At which biaxial strain in the (001) plane does the band gap of GeTe (Pnma) come to 0.310 eV, within 0.010 eV? Calculations with LDA in GPAW 26.7.0 are used to answer this. All structures had previously been relaxed with r2SCAN+rVV10. Only the following settings can be computed: -1, 0, +1 and +2 %.

Starting at +2 %, the result is 0.607 eV. The first run used the setting at one end of the range. Its value was too high. Only settings on one side are left, so 0 % is next. It gives 0.453 eV. The last two runs define a straight line that meets the target at about −1.9 %. Running at the nearest available setting, −1 %, gives 0.316 eV. This meets the target within the tolerance. The search ends after three runs.

The following table gives every run described above, in chronological order.

\begin{tabular}{lr}
\hline
strain (\%) & band gap (eV) \\
\hline
2 & 0.607 \\
0 & 0.453 \\
-1 & 0.316 \\
\hline
\end{tabular}